This section reports on a search among 11 crystals of three elements for one with a density of 10.55 g/cm³, with a tolerance of 0.30 g/cm³. Each candidate is calculated in turn with SevenNet-0 in SevenNet. The search can draw on the mean atomic mass, which is known for each candidate and listed below.

| candidate | mean atomic mass (u) |
|---|---|
| MgZrO3 (C2/m) | 32.71 |
| V2AlCu (P3m1) | 48.10 |
| LiAg5F6 (P-3m1) | 55.02 |
| TaCd2N3 (C2/m) | 74.63 |
| SnPbO3 (I4/mcm) | 74.78 |
| Ni2PtRu3 (Cmmm) | 102.61 |
| Rb2PbO3 (Cmc2_1) | 71.02 |
| YAlIr (Imma) | 102.70 |
| La2Ni5Cu5 (Amm2) | 74.08 |
| NdNiO3 (cubic perovskite) | 50.19 |
| TiSiC2 (P-4m2) | 24.99 |

Within crystals of three elements, earlier results suggest that the density is mostly higher where the mean atomic mass is higher. The candidates are chosen with this in mind. The search started from V2AlCu, for which the calculated density is 5.76 g/cm³. The result lies below the target. Accordingly, Ni2PtRu3 was selected, whose mean atomic mass of 102.61 u is higher. Its calculation yielded 12.86 g/cm³. The result lies above the target. Accordingly, SnPbO3 was selected, whose mean atomic mass of 74.78 u is lower. Its calculation yielded 8.86 g/cm³. The search has concluded without a match. On the basis of the results so far and the rule that guided the search, the wanted crystal should have a mean atomic mass between 74.78 u and 102.61 u, but none of the untried candidates falls in that interval. The closest result was that of SnPbO3, at 8.86 g/cm³.